For As2Se3 (C2/m), the question is which share of Se replaced by S yields a formation energy of −0.199 eV/atom, within 0.004 eV/atom. The answer is sought through PBE+D3(BJ) calculations performed with the unnamed code. Calculations are available only at the following settings: 0, 33.3, 66.7, 83.3 and 100 %.

A first calculation is made at 33.3 %, with the result −0.143 eV/atom.

Since the value is too high and the direction is not yet known, 83.3 % is tried next. The result is −0.199 eV/atom. With this result inside the tolerance, the search stops.